Among 11 crystals that contain strontium, one is sought whose band gap equals 0.6 eV to within 0.1 eV. Calculations with PBEsol in SIESTA 5.4.2 are made for a single candidate at a time. The candidates and their formation energy, as obtained in earlier calculations, are tabulated below.

```json
[
  {"candidate": "BaSrHf2O6", "structure": "Imm2", "formation energy (eV/atom)": -3.602},
  {"candidate": "SrCa", "structure": "Pmma", "formation energy (eV/atom)": 0.016},
  {"candidate": "Sr2ZrTiO6", "structure": "I4/m", "formation energy (eV/atom)": -3.536},
  {"candidate": "K5SrCaP3", "structure": "I-4m2", "formation energy (eV/atom)": -0.591},
  {"candidate": "Na4SrCO", "structure": "P-6m2", "formation energy (eV/atom)": 0.068},
  {"candidate": "SrAg2Se2", "structure": "P-3m1", "formation energy (eV/atom)": -0.923},
  {"candidate": "BaSrGa10", "structure": "P6/mmm", "formation energy (eV/atom)": -0.294},
  {"candidate": "SrZn2Si2", "structure": "Imm2", "formation energy (eV/atom)": -0.276},
  {"candidate": "Ba2SrZr2SnO9", "structure": "Cmmm", "formation energy (eV/atom)": -3.205},
  {"candidate": "SrCuGe3", "structure": "I4mm", "formation energy (eV/atom)": -0.398},
  {"candidate": "Sr3Te2Se", "structure": "P-6m2", "formation energy (eV/atom)": -1.871}
]
```

Previous results show a tendency, within crystals that contain strontium, for a higher formation energy to go with a smaller band gap. This informs the order in which candidates are examined. The search starts with Sr3Te2Se, which gives 2.1 eV. With the value above the target, a candidate with a higher formation energy is needed, and SrCuGe3 (-0.398 eV/atom) gives 0.0 eV. Drawing a straight line through the two latest results gives a formation energy of about -0.819 eV/atom. SrAg2Se2, with -0.923 eV/atom, is the nearest of those remaining and gives 0.6 eV. This is the crystal that was sought, and the search ends here.